Which of 9 point defects in crystals that contain magnesium has a maximum gap near the Fermi level of 0.71 eV, within 0.04 eV? We calculate the maximum gap near the Fermi level one candidate at a time with PBE in SIESTA. We start from the distance to the site's neighbours of the candidates, which earlier calculations provide and the following table shows.

| candidate | crystal structure | defect | mean distance to neighbours (Å) |
|---|---|---|---|
| SrMg2Bi2 | P-3m1 | 16.7% Sn | 2.9155 |
| MgZnO2 | P3m1 | 12.5% Ga | 1.9448 |
| Mg6ZnO7 | R-3m | 4.76% N | 2.1747 |
| NaLaMg4Bi4 | P2/m | 12.5% Te | 3.1950 |
| MgPbSeS | R3m | P-doped, cell of 28 atoms | 2.7478 |
| Mg4SiGeO8 | P3m1 | Sb-doped, cell of 28 atoms | 2.3777 |
| MgZn4Se2S3 | R3m | 11.1% Cl | 2.6685 |
| Mg2SiSnN4 | I-4 | 25% S | 2.3342 |
| MgCd2S3 | Pmn2_1 | 8.33% Sb | 2.7868 |

For point defects in crystals that contain magnesium, earlier results link a larger distance to the site's neighbours mostly to a smaller maximum gap near the Fermi level. We pick candidates with this in mind.

1. The search begins with NaLaMg4Bi4 with 12.5% Te and obtains 0.53 eV.
2. That is too low, so we take a crystal with a smaller distance to the site's neighbours: SrMg2Bi2 with 16.7% Sn, with 2.9155 Å. It gives 0.46 eV.
3. SrMg2Bi2 with 16.7% Sn goes against the rule of thumb and moves away from the target. The distance to the site's neighbours alone does not decide, and we go on. We need a smaller distance to the site's neighbours and take P-doped MgPbSeS, with 2.7478 Å. It returns 0.87 eV.
4. A linear estimate from the last two results suggests a distance to the site's neighbours of roughly 2.8132 Å. The closest remaining candidate is MgCd2S3 with 8.33% Sb (2.7868 Å), which yields 0.69 eV.

With this the target 0.71 eV is reached, and this crystal is our answer. The search uses four runs.